Crystals that contain phosphorus screened for a wanted formation energy

This section identifies which of 8 crystals that contain phosphorus has a formation energy of −2.25 eV/atom, within 0.01 eV/atom. We calculated candidates one by one with PBE+D3 in GPAW 26.7.0.

The table below lists the mean nearest-neighbour distance of each candidate from earlier calculations.

| candidate | structure | mean nearest-neighbour distance (Å) |
|---|---|---|
| In3SbP2 | P3m1 | 2.6002 |
| Ga2SbP | P-4m2 | 2.4874 |
| Ga3As2P | Imm2 | 2.4196 |
| Al3SbP2 | P3m1 | 2.4188 |
| MgZnPI | P3m1 | 2.4541 |
| Ga3SbP2 | P3m1 | 2.4278 |
| Ga3InP4 | P-43m | 2.4164 |
| SiP2O7 | P6_3/m | 1.5649 |

We guided the choice by a trend seen in earlier results for crystals that contain phosphorus. Those with a larger mean nearest-neighbour distance mostly show a higher formation energy.

Ga3InP4 was calculated first. It gives −0.38 eV/atom. To lower the result, we chose SiP2O7, whose mean nearest-neighbour distance is smaller (1.5649 Å). This gives −2.25 eV/atom. This crystal meets the target of −2.25 eV/atom, and the search ends.